Target: a volume per atom of 33.769 Å³, within 0.800 Å³. Candidates: 8 crystals of three elements. Each is calculated in turn with PBE in the unnamed plane-wave code. For each candidate, the mean atomic mass is already known. It is given below.

<table>
<tr><th>candidate</th><th>structure</th><th>mean atomic mass (u)</th></tr>
<tr><td>ScGa5S</td><td>P222</td><td>60.8</td></tr>
<tr><td>CsSrMg6</td><td>Amm2</td><td>45.8</td></tr>
<tr><td>ZnSn2N2</td><td>Cmmm</td><td>66.2</td></tr>
<tr><td>Ti3TaSi8</td><td>C222</td><td>45.8</td></tr>
<tr><td>ScSbTe3</td><td>P6/mmm</td><td>109.9</td></tr>
<tr><td>HfNiP2</td><td>P6/mmm</td><td>74.8</td></tr>
<tr><td>RbAgBr2</td><td>P4/mmm</td><td>88.3</td></tr>
<tr><td>LiTaO3</td><td>R3c</td><td>47.2</td></tr>
</table>

Earlier results for crystals of three elements show a trend. Those with a higher mean atomic mass mostly have a larger volume per atom. This guides the choice of candidates.

ScGa5S is calculated first. It gives 21.117 Å³.

The result falls short. The search moves to a higher mean atomic mass. The candidate is RbAgBr2, at 88.3 u. The result is 33.711 Å³.

Its value meets the target of 33.769 Å³ within the tolerance. The search stops with this crystal.